# Selecting a crystal with a prescribed formation energy from crystals of four elements

To find a formation energy of -0.385 eV/atom within 0.020 eV/atom among 10 crystals of four elements, the candidates are calculated one by one with PET-OMat-S+D3(BJ) in UPET 0.3.1. For all candidates, the mean atomic mass is already available, as listed below.

```
candidate   structure  mean atomic mass (u)
Zn6P3BrCl2       P31m                 53.00
Na4SiCS6           C2                 27.03
BiAsS2I2       Pmc2_1                100.30
YScAlN3          Imm2                 33.81
WMoSe2S2           Pm                 83.64
Al3Sb3As5P       P3m1                 70.98
ZrTiCo2Bi2      P-4m2                112.49
Zn3Pb3Te5S       P3m1                123.98
AlGa2InSe4       P3m1                 74.64
Bi4AsTe4Cl       C2/m                145.67
```

Among crystals of four elements, a higher mean atomic mass mostly goes with a higher formation energy, according to earlier results. The search makes use of this.

1. The first candidate is Zn3Pb3Te5S, with a formation energy of -0.277 eV/atom.
2. Because the result is too high, ZrTiCo2Bi2 is calculated next. Its mean atomic mass of 112.49 u is lower, and it yields -0.380 eV/atom.

The crystal therefore meets the requirement, and no further candidate is examined.